**Crystals that contain nitrogen: a search by band gap**

Among 12 crystals that contain nitrogen, which one has a band gap of 4.083 eV, within 0.100 eV? Calculations with PBE+D3(BJ) in ABINIT 10.8.3 check one candidate at a time. Before these calculations, the structures were relaxed with PBE. Known values of the mean atomic mass for all candidates:

```
candidate,mean atomic mass (u)
Al2Ga3InN6 (Cm),38.50
AlGa2In3N6 (P31m),49.58
Si3N4 (I-43d),20.04
AlN (wurtzite),20.49
Ga5InN6 (Cm),45.62
Al2GaIn3N6 (P31m),46.02
GaInN2 (P3m1),53.14
InAlN2 (P3m1),42.45
Al3Ga2InN6 (Cm),34.94
Al5InN6 (Cm),27.81
Al4GaInN6 (Cm),31.38
Si3N4 (P6_3/m),20.04
```

The rule for crystals that contain nitrogen is simple. A higher mean atomic mass mostly comes with a smaller band gap. So mean atomic mass guides the search.

The calculation for GaInN2 comes first. It gives a band gap of 0.258 eV. The value is too low. A lower mean atomic mass should help, so we try AlN (20.49 u). It gives 4.037 eV. This is the crystal we were looking for.